A target lattice parameter c of 20.8854 Å for LiInSe2 (R3m), within 0.0200 Å, is approached by varying the share of In replaced by Ga, with each run computed using PBE in GPAW. The accessible settings were limited to 0, 25, 50, 75 and 100 %, and no intermediate values were considered.

An initial run at 0 % yields 20.9318 Å.

The value from the first run at an extreme setting was found to be too high, which left settings on one side only. 50 % was taken next and gave 20.7330 Å.

Since the target lies between the results at 0 % and 50 %, a run at 25 % is performed next, yielding 20.8387 Å.

No setting meets the tolerance. The neighbouring settings 0 % and 25 % give results either side of the target of 20.8854 Å, but neither lies close enough. The nearer is 0 %, with 20.9318 Å, and a straight line between the two results reaches 20.8854 Å at about 12 %.